Out of 15 crystals that contain silver, we want one whose effective electron mass comes to 0.209 mₑ, with a tolerance of 0.020 mₑ. The effective electron mass is computed with LDA in SIESTA, one candidate after another. Before running these calculations, we relaxed all structures with PBEsol.

We start from the band gap of each candidate, which earlier calculations provide. The table shows the values.

```
candidate         structure  band gap (eV)
K5AgSe3               P-62m          0.961
TaAgO3     cubic perovskite          1.608
Li3AgH8N4               I-4          1.752
NaAgCl2               P-3m1          1.582
Al2AgAuS4            P222_1          1.417
Rb2AgSb                Cmcm          1.116
K5AgS3                P-62m          1.042
CrAg2O4                Cmcm          0.976
LiAgTe                 Pnma          0.449
NaAgCl2                P3m1          1.941
K5AgTe3               P-62m          1.052
TaNbAg2O6                R3          1.546
Ga2AgAuS4            P222_1          0.509
SrAgAs             P4_2/mmc          0.303
TaAgO3                 R-3c          1.643
```

For crystals that contain silver, earlier results suggest that the band gap and the effective electron mass rise together: a larger band gap mostly means a larger effective electron mass. The choice of candidate follows this rule.

For Rb2AgSb, the first crystal we try, the result is 0.249 mₑ. That is too high, so we move to a crystal with a smaller band gap: K5AgTe3, at 1.052 eV. It gives 0.217 mₑ. This crystal meets the target of 0.209 mₑ within the tolerance, so we stop after two runs.